This search goes through 10 crystals of space group R3 until one reaches a minimum direct gap of 2.617 eV within 0.200 eV. Calculations use HSE06@PBE in GPAW, one candidate at a time. The crystal structures were relaxed beforehand with PBEsol. For all candidates, the mean atomic mass is known in advance:

| candidate | mean atomic mass (u) |
|---|---|
| AlGa5P6 | 46.8 |
| In3BiO6 | 64.9 |
| Al2Se3 | 58.2 |
| LuAl2GaO6 | 39.5 |
| MgZn5Te6 | 93.1 |
| Mg2SiGeO6 | 24.5 |
| ZnCdSi2O6 | 33.0 |
| MgZn5S6 | 45.3 |
| MgZn5Se6 | 68.8 |
| Li16TaNbP8O | 24.0 |

The choice of candidate follows a trend seen in earlier results for crystals of space group R3: a higher mean atomic mass mostly comes with a smaller minimum direct gap.

Starting with MgZn5Te6, we obtain a minimum direct gap of 2.220 eV.

The result is below the target. We move to a lower mean atomic mass and try In3BiO6 (64.9 u), which gives 3.394 eV.

That is too high, so a crystal with a higher mean atomic mass comes next: MgZn5Se6, with a mean atomic mass of 68.8 u. It gives 2.527 eV.

It is the crystal that was looked for, found after three runs.